## Workflow record: strain normal to the plane of NbMoSi2Ge2 (Pm) controlled by biaxial strain in the (001) plane

Runs with r2SCAN in VASP were made to find the biaxial strain in the (001) plane at which NbMoSi2Ge2 (Pm) had a strain normal to the plane of −0.38 %, within 0.07 %. Runs were possible only at the following settings: -1.5, -0.75, +0.75 and +1.5 %.

A first calculation was made at −1.5 %. The result was 0.69 %. The run left the value too high. As a crystal that is stretched in a plane usually gets thinner across it, the setting was moved to +0.75 %, and the result was −0.33 %. This met the target: at +0.75 % the value was −0.33 %, after two runs in total.